**A search of crystals that contain oxygen for a specified effective electron mass**

Which of 8 crystals that contain oxygen has an effective electron mass of 0.341 mₑ, within 0.006 mₑ? We calculated the effective electron mass with PBEsol in Elk, one candidate at a time. The crystal structures had previously been relaxed with r2SCAN. As a starting point, the table below lists the minimum direct gap of each candidate as obtained in earlier calculations.

\begin{tabular}{lr}
\hline
candidate & minimum direct gap (eV) \\
\hline
La2AlInO6 (R-3) & 4.210 \\
ZrGeO4 (Cmmm) & 1.317 \\
ZrSO (half-Heusler) & 1.501 \\
Ca2SO (P4/mmm) & 2.230 \\
SrZrO3 (cubic perovskite) & 3.563 \\
SrHfO3 (cubic perovskite) & 3.889 \\
SrSnO3 (cubic perovskite) & 2.115 \\
K3AuO (Pm-3m) & 0.553 \\
\hline
\end{tabular}

Earlier results for crystals that contain oxygen show that those with a larger minimum direct gap mostly have a larger effective electron mass. This trend was used to guide the choice among the candidates.

The first candidate, ZrGeO4, gives an effective electron mass of 0.372 mₑ.

Since the result is too high, K3AuO, whose minimum direct gap is smaller at 0.553 eV, was calculated next, giving 0.342 mₑ.

This agrees with the target of 0.341 mₑ within the tolerance, so this crystal is the one sought, identified after two runs.